The target is a minimum direct gap of 4.32 eV, within 0.10 eV. The candidates are 11 crystals that contain vanadium. They are calculated one after the other with HSE06 in the unnamed plane-wave code.

The table lists the mean nearest-neighbour distance of each candidate from earlier calculations.

```
candidate,structure,mean nearest-neighbour distance (Å)
Mg2V2O7,C2/m,1.76
LuVO4,I4_1/amd,1.79
LuScV2O8,I-4m2,1.78
Na3VTe4,P-43m,2.73
Li3VTe4,P-43m,2.59
MgV2O6,C2/m,1.72
YVO4,I4_1/a,1.82
VAg3Te4,P-43m,2.64
BiVO4,I4_1/amd,1.82
ScVO4,I4_1/a,1.79
BiVO4,I4_1/a,1.83
```

We rely on a trend seen in crystals that contain vanadium. There, the minimum direct gap is mostly smaller when the mean nearest-neighbour distance is larger. The trend applies only to crystals that contain vanadium.

1. First comes ScVO4. The calculated minimum direct gap is 4.12 eV.
2. The result is below the target, so we pick a crystal with a smaller mean nearest-neighbour distance. This is MgV2O6, with 1.72 Å. It yields 4.47 eV.
3. A straight line through the two latest results hits the target at a mean nearest-neighbour distance of roughly 1.75 Å. The best match left is Mg2V2O7 with 1.76 Å. Its value is 4.36 eV.

This crystal meets the target. No further candidates are needed.